# Picking from crystals that contain aluminium by band gap

The aim is a crystal with a band gap of 3.30 eV, within 0.10 eV, chosen from 12 crystals that contain aluminium. Candidates are calculated one by one with LDA in CP2K. The geometries used here come from an earlier relaxation with PBEsol, which is a different method. I already know the mean atomic mass of all candidates. Here it is:

<table>
<tr><th>candidate</th><th>mean atomic mass (u)</th></tr>
<tr><td>Al4InAs2P3 (Imm2)</td><td>46.6</td></tr>
<tr><td>ScAlN2 (Fd-3m)</td><td>25.0</td></tr>
<tr><td>AlHO2 (Pnma)</td><td>15.0</td></tr>
<tr><td>AlGa2As3 (P3m1)</td><td>65.2</td></tr>
<tr><td>Al3As2P (Imm2)</td><td>43.6</td></tr>
<tr><td>Sc3AlInN5 (I4mm)</td><td>34.7</td></tr>
<tr><td>Al3NiCu3 (Cm)</td><td>47.2</td></tr>
<tr><td>Al2Ga2InSb5 (R3m)</td><td>91.7</td></tr>
<tr><td>YSc2Al3N6 (C2/m)</td><td>28.7</td></tr>
<tr><td>ScAlIn2N4 (R3m)</td><td>44.7</td></tr>
<tr><td>ScAl2GaN4 (P3m1)</td><td>28.1</td></tr>
<tr><td>Al4Ga3In (Pm)</td><td>54.0</td></tr>
</table>

I rely on a pattern seen earlier for crystals that contain aluminium: those with a higher mean atomic mass mostly show a smaller band gap. To begin, I calculate Al4Ga3In and obtain a band gap of 0.00 eV. That is too low, so I turn to a crystal with a lower mean atomic mass: AlHO2, at 15.0 u. It gives 5.91 eV. From a linear estimate based on the last two results, the target should lie near a mean atomic mass of 32.2 u. The closest remaining candidate is Sc3AlInN5 (34.7 u). It gives 0.24 eV. A linear estimate from the last two runs gives a mean atomic mass of about 24.1 u. The closest candidate still available is ScAlN2, at 25.0 u, and it comes out at 0.73 eV. I was aiming for 3.30 eV. By the guiding rule and what I have computed, the mean atomic mass of the crystal I am after should lie between 15.0 u and 25.0 u. None of the remaining candidates sits in that interval, so I end the search. The closest was ScAlN2, at 0.73 eV.